How the strain along [001] under uniaxial stress can be chosen to give YSc4N5 (I4/mmm) a required transverse strain

The task is to find the strain along [001] under uniaxial stress at which YSc4N5 (I4/mmm) has a transverse strain of 0.152 %, allowing a deviation of 0.020 %. To do so, we perform calculations with PET-OMat-S in UPET 0.3.1. The calculations can be carried out only at the following settings: -1, -0.5, +0.5 and +1 %.

At -0.5 %, the calculated value is 0.108 %.

The value so far is too low. We know that a crystal that is stretched in one direction usually shrinks across it, so the next setting to try is -1 %. It gives 0.216 %.

No available setting gives a result within the tolerance. The neighbouring settings -1 % and -0.5 % give results on either side of the target of 0.152 %, yet both miss it. Of these, -0.5 % comes closest, with 0.108 %. Interpolating linearly between them, we would expect the target at about -0.70 %.